# Control of the shortest interatomic distance of WC (P-6m2) by biaxial strain in the plane normal to [001]

The target is a shortest interatomic distance of 2.149 Å ± 0.004 Å for WC (P-6m2). The required biaxial strain in the plane normal to [001] is found from PBEsol runs in the unnamed plane-wave code. The accessible settings are restricted to -4.73, -0.37, 0 and +3.69 %.

The run at 0 % returns 2.191 Å.

The current value is too high, and stretching a crystal usually moves its atoms apart. The search therefore moves to -0.37 %, with 2.187 Å.

Linear estimation puts the target at about -3.88 %. The nearest setting available is -4.73 %, giving 2.150 Å.

This is within tolerance of the target, and no further runs are needed.